The biaxial strain in the (10-10) plane at which Sn2Pb3Se3S2 (R-3m) reaches a chosen volume per atom

The target is a volume per atom of 27.887 Å³ for Sn2Pb3Se3S2 (R-3m), with a tolerance of 0.040 Å³, and the setting to be varied is the biaxial strain in the (10-10) plane. The calculations are done with PET-MAD-S 1.6 in UPET. The calculations are possible at the settings 0, +1, +2 and +3 % and at no others.

Starting at 0 %, the calculation returns 27.617 Å³.

Stretching a crystal usually gives it more volume, as is known from physics. With the current value too low, this fixes the side on which the next setting lies, and +1 % was therefore run. Its result was 27.888 Å³. The value now agrees with the target of 27.887 Å³ within the tolerance, and the search is complete after two runs.